Crystals with the Heusler structure: picking one by its transverse speed of sound

Which of these 16 crystals with the Heusler structure has a transverse speed of sound of 4.2 km/s, within 0.1 km/s? We find out by running PET-OMat-S in UPET on one candidate at a time.

Earlier calculations tell us the mean nearest-neighbour distance of all the candidates. Let us write them down.

| candidate | mean nearest-neighbour distance (Å) |
|---|---|
| TiMnRh2 | 2.66 |
| LiAlAg2 | 2.74 |
| MnFe2Ge | 2.46 |
| Ti2VPt | 2.70 |
| BeAlCo2 | 2.37 |
| TiAlNi2 | 2.55 |
| NbRuMo2 | 2.74 |
| Al2RhOs | 2.61 |
| TaAlFe2 | 2.56 |
| LiAl2Ir | 2.61 |
| AlCuRu2 | 2.58 |
| ScInCu2 | 2.78 |
| Fe2CoRh | 2.54 |
| FeRu2Pb | 2.74 |
| TiV2W | 2.68 |
| LiAl2Rh | 2.61 |

Earlier results for crystals with the Heusler structure show that those with a larger mean nearest-neighbour distance mostly have a lower transverse speed of sound. We use that to pick which candidate to try.

The first candidate is TiAlNi2, which gives 3.1 km/s. The result is below the target, so we go for a smaller mean nearest-neighbour distance. With BeAlCo2, at 2.37 Å, we get 4.2 km/s. So this is the crystal we are looking for, and we stop after two runs.